Among 16 crystals of space group Pnma that contain arsenic, one with a volume per atom of 21.0 Å³, within 0.6 Å³, was sought. Each candidate was calculated in turn with PBE+U in VASP. The following table lists the mean atomic mass of each candidate, which was known before any calculation.

```
candidate,mean atomic mass (u)
LiEuAs,77.94
EuRhAs2,101.18
Ca2GdGaAs3,75.98
LiNiAsO4,29.22
CsMnAsO4,46.68
CrAsO4F,29.99
GdAuAs,143.05
NaMnAsO4,30.98
EuSiAs,84.99
Gd2AuAsP2,108.06
LiCrAsO4,28.26
LiFeAsO4,28.81
MnCuAsO4,36.77
Gd2AuAs3,122.71
Eu3TlAs3,126.43
GdZn3As3,82.59
```

The choice of the next candidate was guided by earlier results for crystals of space group Pnma that contain arsenic: in these, a higher mean atomic mass was mostly found together with a larger volume per atom. The first candidate was CrAsO4F, with a volume per atom of 13.3 Å³. The result was below the target, and the next candidate was chosen with a higher mean atomic mass. This was GdZn3As3 (82.59 u), which gave 21.0 Å³. This was the crystal that had been looked for, and the search ended after two runs.